The question addressed here is which pressure gives ScVGaAs (Pmn2_1) a mean nearest-neighbour distance of 2.497 Å, to within 0.004 Å. Runs are carried out with PET-MAD-S 1.6 in UPET. The set of permitted settings is limited to 0, 4, 8, 12 and 16 GPa, and any run must use one of these.

A first calculation at 8 GPa returns 2.516 Å. The value so far is too high. Since pressure usually brings the atoms closer together, the next setting lies on the side this indicates, and 12 GPa gives 2.496 Å. The result is within tolerance, which concludes the search. Interpolation between the results puts the setting for exactly 2.497 Å at approximately 11.80 GPa.